Among 9 crystals of space group Imm2 that contain selenium, which one has a density of 4.970 g/cm³, within 0.020 g/cm³? To answer this, we calculate the density with SevenNet-0 in SevenNet 0.13.0, one candidate after another.

The mean atomic mass requires no new calculation. The table shows it for every candidate.

```
candidate	mean atomic mass (u)
Zn5Te2Se3	82
Cu2GeSe3	73
ZnCd2Te2Se	104
Mg6Zn2Te7Se	78
Cd2PbTe2Se	128
Zn2CdSeS2	64
ZnCd2TeSe2	96
Cd3Te2Se	112
Zn3Te2Se	88
```

The choice is guided by a trend. For crystals of space group Imm2 that contain selenium, those with a higher mean atomic mass mostly show a higher density.

1. The first candidate is ZnCd2TeSe2. Its density comes out as 5.356 g/cm³.
2. The value is too high. A lower mean atomic mass is called for, so Zn2CdSeS2 comes next (64 u). The result is 4.607 g/cm³.
3. The value is too low. A higher mean atomic mass is called for, so Zn3Te2Se comes next (88 u). The result is 5.334 g/cm³.
4. Drawing a straight line through the last two points, we expect the target at a mean atomic mass of roughly 76 u. We take Mg6Zn2Te7Se (78 u), the nearest remaining. The result is 4.956 g/cm³.

The result matches the target of 4.970 g/cm³. This crystal is the one sought.